This search covers 11 crystals that contain tantalum. The target is a density of states near the Fermi level of 1.07 states/eV per atom, within 0.03 states/eV per atom, calculated with PBE in CP2K 2026.2 for one candidate at a time.

From earlier calculations, the candidates have the following values of volume per atom.

| candidate | volume per atom (Å³) |
|---|---|
| TaAl2 (fluorite) | 20.49 |
| ZrTaSi2 (Pmm2) | 16.95 |
| HfTa (Cmmm) | 20.04 |
| TaW3 (Ama2) | 16.74 |
| TiTa2VC4 (P2/m) | 10.39 |
| LuTaS2 (R-3m) | 17.45 |
| HfTaN2 (P-6m2) | 11.03 |
| TaMoN2 (P-3m1) | 10.42 |
| TaAl3 (Cu3Au type) | 15.95 |
| TaSi2 (fluorite) | 18.51 |
| TiTaAlRu (P4mm) | 16.14 |

Within crystals that contain tantalum, earlier data show that crystals with a larger volume per atom mostly also have a higher density of states near the Fermi level. This is used to direct the search.

1. The search begins with LuTaS2. Its density of states near the Fermi level is calculated as 0.69 states/eV per atom.
2. This is too low, so a crystal with a larger volume per atom is taken next: TaAl2, whose volume per atom is 20.49 Å³. It gives 1.06 states/eV per atom.

The crystal therefore meets the requirement, and the search stops after two runs.